Finding the biaxial strain in the (100) plane that gives BaZrS3 (Pnma) a chosen density

This search looks for the biaxial strain in the (100) plane that gives BaZrS3 (Pnma) a density of 4.284 g/cm³. The tolerance is 0.005 g/cm³. Each run uses r2SCAN in the unnamed plane-wave code. The search is limited to 0, +1, +2 and +3 %. Runs cannot be made at any other setting.

The search starts at 0 %. The result is 4.352 g/cm³. The value so far is too high. It is known that stretching a crystal usually lowers its density. The next setting is therefore +2 %. It gives 4.286 g/cm³. The target is met. The search ends here, after two runs.